The biaxial strain in the (100) plane at which the density of RuP2 (Pnnm) comes to 6.46 g/cm³, within 0.03 g/cm³, is sought. Calculations were performed with PBEsol in VASP 6.6.1. No settings other than -3, -1.5, 0, +1.5 and +3 % were considered in the calculations.

The first run, at 0 %, gives 6.32 g/cm³.

The next run used −3 %, which gave 6.58 g/cm³. This setting was chosen on the side indicated by physics, since stretching a crystal usually lowers its density and the preceding value was too low.

By a linear estimate from the last two runs, the target lies at about −1.6 %. The run is made at the nearest available setting, −1.5 %, and gives 6.45 g/cm³.

This value lies within the tolerance, so the search was concluded after three runs.